Which share of In replaced by Sc gives In2Si2O7 (C2/m) the lattice parameter b we want?

The task is to find the share of In replaced by Sc at which In2Si2O7 (C2/m) has a lattice parameter b of 8.505 Å, within 0.008 Å, using PBEsol calculations in VASP. The calculations can only be run at a fixed set of settings: 0, 25, 50, 75 and 100 %.

The search opens at 25 %, with a result of 8.619 Å.

The value is above the target. With a single point the direction is unclear, so the next run is at 50 %, giving 8.581 Å.

A straight line through the last two runs reaches the target at about 100 %. The nearest available setting is 100 %, which gives 8.501 Å.

That meets the target within the tolerance, so no further runs are needed.

The table that follows gathers every run in this search, from first to last.

```
share replaced (%)  b (Å)
25                  8.619
50                  8.581
100                 8.501
```